The target is a mean nearest-neighbour distance of 2.3321 Å for ZnS (zinc blende), to within 0.0010 Å. Runs with PBE in VASP 6.6.1 at different values of the biaxial strain in the (111) plane are used to locate it. We were able to run the calculations at -2, -1, 0, +1 and +2 %, and at no other settings.

We begin at 0 %, which yields 2.3578 Å.

With the value too high, the choice of the next setting follows from the fact that stretching a crystal usually moves its atoms apart. Accordingly, −2 % is tried next, and it yields 2.3322 Å.

This is within the tolerance of the target, so the search ends here.